Among 12 films with (11-20) faces that contain lead, the workflow seeks one with a surface energy within 0.020 J/m² of 0.648 J/m², calculating the surface energy with PET-OMat-S in UPET 0.3.1 for one candidate at a time.

Earlier calculations give the mean nearest-neighbour distance of each candidate:

```
candidate         crystal structure    film  mean nearest-neighbour distance (Å)
Si2Pb(11-20)                   P3m1   6.3 Å                               2.5304
Si2Ge3Pb(11-20)                P3m1   4.1 Å                               2.4646
PbTe(11-20)               NiAs type  11.2 Å                               3.1829
MgPb(11-20)                    R-3m   8.9 Å                               3.1309
CdPb4Te4S(11-20)                R3m   4.4 Å                               2.9049
SnPb4Te5(11-20)                R-3m   4.5 Å                               3.0361
Si2PbC3(11-20)                 P3m1   4.9 Å                               1.8607
Pb5TeS4(11-20)                 R-3m   6.5 Å                               2.7685
MnCoPb(11-20)              P6_3/mmc   9.0 Å                               2.5544
CdPbTe2(11-20)                 R-3m  11.2 Å                               2.9740
Pb3SeS2(11-20)                P-3m1   8.4 Å                               2.7833
Pb2TeSe(11-20)                 R-3m   4.4 Å                               2.9160
```

Within films with (11-20) faces that contain lead, candidates with a larger mean nearest-neighbour distance have mostly shown a lower surface energy in earlier results, which directs the selection.

1. MnCoPb(11-20) comes first and gives 0.287 J/m².
2. This is too low, so the next candidate has a smaller mean nearest-neighbour distance: Si2Ge3Pb(11-20), with 2.4646 Å. It gives 0.657 J/m².

The search stops here, since this crystal matches 0.648 J/m².